Among 9 films that contain aluminium, we search for a band gap of 3.253 eV, with a tolerance of 0.100 eV. The band gap is calculated for one candidate after another, with r2SCAN+D4 in the unnamed code. The following table gives the mean nearest-neighbour distance of every candidate, taken from earlier calculations.

| candidate | crystal structure | film | mean nearest-neighbour distance (Å) |
|---|---|---|---|
| LaAlO3(11-20) | R-3c | 8.0 Å | 1.9579 |
| AlGaAsP(010) | Cm | 5.9 Å | 2.3580 |
| GaAlAs2(11-20) | P3m1 | 4.0 Å | 2.3866 |
| Ga3AlN4(010) | C2/m | 4.5 Å | 2.0200 |
| Al3Cu2(11-20) | P-3m1 | 6.1 Å | 2.4707 |
| Al2BN3(100) | Cmc2_1 | 8.9 Å | 1.6807 |
| Li3Al2GaO6(010) | C2/m | 4.3 Å | 1.8522 |
| Al2Ga2SiO8(001) | C2/m | 14.9 Å | 1.7731 |
| AlGaIn2P4(010) | Cm | 10.0 Å | 2.3903 |

The choice was guided by earlier results for films that contain aluminium. In that group, those with a larger mean nearest-neighbour distance mostly have a smaller band gap. For Al3Cu2(11-20), the first candidate, we get 0.000 eV. This is too low. So we pick a crystal with a smaller mean nearest-neighbour distance: Li3Al2GaO6(010), with 1.8522 Å. It gives 3.074 eV. A linear estimate from the last two results gives a mean nearest-neighbour distance of about 1.8162 Å. Al2Ga2SiO8(001) is the closest of the remaining candidates, with 1.7731 Å. It gives 2.422 eV. Al2Ga2SiO8(001) did not behave as expected. Its result is further from the target. This shows that mean nearest-neighbour distance is not the only factor. We keep searching. Since the result is too low, we look for a smaller mean nearest-neighbour distance. Al2BN3(100) has 1.6807 Å. Its result is 3.212 eV. This is within the tolerance of the target. So this is the crystal we were looking for.